# Search for a target shear modulus among crystals that contain aluminium

We looked for a shear modulus of 94.0 GPa, within 4.0 GPa, among 15 crystals that contain aluminium. One candidate at a time was calculated with LDA in CP2K.

Earlier calculations provide the formation energy for every candidate. These values are given in the following table.

```
candidate,structure,formation energy (eV/atom)
Cr3AlN,Pm-3m,-0.51
AlIn2Bi3,P3m1,0.02
Al4As3P,Amm2,-0.53
ZrTiAl6,I4mm,-0.49
LaAlO3,cubic perovskite,-3.66
AlGa2In3Sb6,P31m,-0.11
YAlN2,R-3m,-1.68
YAlN2,P-6m2,-1.44
AlSb,Pa-3,-0.10
Al2Ga2SbAs3,Cmm2,-0.32
AlGaIn4As2P4,C222,-0.29
AlAsPN,R3m,-0.09
AlIn2As3,P3m1,-0.28
TiAl3N4,P-43m,-1.60
GaAlSb2,Pmn2_1,-0.16
```

The search is guided by a trend seen in earlier results for crystals that contain aluminium. In these, a higher formation energy is mostly accompanied by a lower shear modulus.

1. The first calculation, for Cr3AlN, gave 125.8 GPa.
2. With the result above the target, we turned to AlIn2Bi3, whose formation energy of 0.02 eV/atom is higher. It yielded 19.4 GPa.
3. A straight line through the last two results puts the target at a formation energy of about −0.35 eV/atom. Of the remaining candidates, Al2Ga2SbAs3 comes nearest, at −0.32 eV/atom, and it gave 40.6 GPa.
4. The value was too low. The next candidate, ZrTiAl6, has a lower formation energy of −0.49 eV/atom, and it gave 92.6 GPa.

It is therefore the crystal that was looked for. The search required four runs.